### Target volume per atom among crystals of space group Cm

This search goes through 12 crystals of space group Cm to find a volume per atom of 31.064 Å³ within 0.800 Å³. The calculations use PET-OMAD-S in UPET 0.3.1, one candidate at a time. Below, each candidate is listed with its known mean atomic mass.

```
candidate,mean atomic mass (u)
GaInO3,46.5
HfTiCN,63.1
Al2CuAg,56.3
Y3Sc2Al3N8,34.4
Ge11C3,59.6
MgCd5Te3Se2S,96.6
Al2Ga3BN6,29.8
Zr2Hf3C2N3,78.4
BiSb3Te5Se,129.1
Sc2Al3In2N7,35.6
Al2In4PN5,51.2
Ta3NbCN3,86.2
```

Earlier results for crystals of space group Cm show that those with a higher mean atomic mass mostly have a larger volume per atom. This guides the choice among the candidates.

Starting with Sc2Al3In2N7, the result is 10.429 Å³.

Since the value is too low, BiSb3Te5Se is taken next for its higher mean atomic mass of 129.1 u. The result is 30.956 Å³.

The crystal therefore meets the target. No further candidates were examined.